Finding the biaxial strain in the (0001) plane that gives In2AsP (R3m) the wanted density

For In2AsP (R3m), I look for the biaxial strain in the (0001) plane that brings the density to 4.807 g/cm³, with a tolerance of 0.020 g/cm³. Each run is a PBE calculation in GPAW. The settings at which I am able to carry out runs are -1.5, 0, +1.5 and +3 %.

My first run is at 0 %. The result is 5.008 g/cm³. My result is too high at this point. Since stretching a crystal usually lowers its density, the next setting should be +3 %. It gives 4.798 g/cm³. That is close enough to the target of 4.807 g/cm³, and I stop after two runs.